We want to find the biaxial strain in the (001) plane at which Ba2CuHgO4 (P4/mmm) has a maximum zone-centre phonon frequency without LO shift of 708.8 cm⁻¹, to within 4.0 cm⁻¹, using LDA calculations in the unnamed plane-wave code. Calculations are available only at the following settings: -3, -1.5, 0, +1.5 and +3 %.

The search opens with a run at 0 %, which gives 630.5 cm⁻¹. This is too low, and from one run alone we cannot tell which way to go. A second run at +1.5 % gives 627.7 cm⁻¹.

The result moved the wrong way, so the next run lies on the other side, at −3 %, and gives 706.6 cm⁻¹. This is within the tolerance, so the search ends here after three runs.